Adjusting the share of Sc replaced by Al to reach a wanted volume per atom in Sc3GaO6 (R3)

Exercise: find the share of Sc replaced by Al for which the volume per atom of Sc3GaO6 (R3) equals 10.27 Å³ to within 0.10 Å³. We use PBEsol, as implemented in VASP. Only the settings 0, 33.3, 66.7 and 100 % are available for the calculations.

We begin at 66.7 %. The result is 9.48 Å³.

We are below the target. To find the direction, we make a second run at 33.3 %. It yields 10.20 Å³.

The value matches the target within the tolerance. The search is complete after two runs.